The aim is to find, among 12 crystals that contain magnesium, a crystal whose volume per atom is 10.355 Å³ within 0.700 Å³. We use LDA in GPAW and calculate one candidate at a time. The known mean atomic mass of each candidate is given in the following table.

| candidate | mean atomic mass (u) |
|---|---|
| Mg2HgSeS2 (P3m1) | 65 |
| MgZnF4 (Cmmm) | 28 |
| MgZn2Te3 (P3m1) | 90 |
| MgZnO2 (Cm) | 30 |
| MgCd2S3 (P3m1) | 58 |
| SrMgSe2 (P4/mmm) | 67 |
| Mg2TiSnO6 (Pmm2) | 31 |
| LiMg2 (P-62m) | 19 |
| MgIn2 (I4/mmm) | 85 |
| MgSiN2 (P3m1) | 20 |
| MgHg2Te3 (I-4m2) | 135 |
| MgGeO3 (R-3) | 29 |

Earlier results for crystals that contain magnesium show that those with a higher mean atomic mass mostly have a larger volume per atom. This guides the choice of candidates. First we calculate Mg2TiSnO6 and obtain 12.525 Å³. We need a lower value, so we choose MgSiN2 with its lower mean atomic mass of 20 u. It gives 10.610 Å³. This is the crystal we were after, which ends the search after two runs.